Calculations with PET-OMAD-S in UPET are used to find out at which biaxial strain in the (001) plane the volume per atom of ZnTe (zinc blende) equals 28.372 Å³, within 0.030 Å³. Only the following settings are available for runs: -0.8, 0, +0.8 and +1.6 %.

Starting at 0 %, we find 28.010 Å³. Because stretching a crystal usually gives it more volume, a result that is too low points toward +0.8 %. Running at +0.8 %, we obtain 28.195 Å³.

From a straight line through the last two points we estimate +1.57 %. The closest setting available is +1.6 %, giving 28.377 Å³. That is within the tolerance, and the search is complete.

It helps to see all the runs together. The table gives them in the order in which they were done.

```
strain (%)  volume per atom (Å³)
0                         28.010
0.8                       28.195
1.6                       28.377
```